Out of 14 films with (11-20) faces, we look for a crystal whose electron affinity comes to 3.777 eV, allowing 0.070 eV. Its electron affinity is computed candidate by candidate with LDA in GPAW 26.7.0.

Earlier calculations give the band gap of each candidate, and these values are listed in the table below.

| candidate | crystal structure | film | band gap (eV) |
|---|---|---|---|
| Si3Ge(11-20) | P3m1 | 7.7 Å, H-capped | 1.545 |
| MgHgS2(11-20) | R3m | 4.1 Å | 2.490 |
| In2S3(11-20) | R-3 | 9.7 Å | 1.128 |
| MgZnSe2(11-20) | R3m | 8.1 Å | 2.232 |
| Zn2CdSe3(11-20) | P3m1 | 8.1 Å | 1.621 |
| Pb3TeSeS(11-20) | P3m1 | 8.6 Å | 0.928 |
| GeSn(11-20) | R-3m | 6.4 Å, H-capped | 0.797 |
| ZnCdO2(11-20) | R3m | 6.6 Å | 0.861 |
| SiGe2Sn(11-20) | P3m1 | 6.1 Å, H-capped | 1.765 |
| Si2Ge5C(11-20) | P3m1 | 3.8 Å | 0.445 |
| Zn5Be15Te2S18(11-20) | – | 9 Å, Te at the surface | 2.219 |
| AlInSbP(11-20) | R3m | 8.4 Å | 0.885 |
| Sn2AsI(11-20) | R-3m | 4.2 Å | 0.725 |
| SiGeSn2(11-20) | R3m | 6.3 Å, H-capped | 1.026 |

Among films with (11-20) faces, a larger band gap has mostly gone together with a smaller electron affinity in earlier results, and the search uses this to decide which candidate to try.

Taking GeSn(11-20) first, we obtain 3.993 eV.

That result is too high, so a crystal with a larger band gap comes next: SiGeSn2(11-20), whose band gap is 1.026 eV. It gives 3.824 eV.

This is within the tolerance around the target of 3.777 eV, so the crystal sought has been found.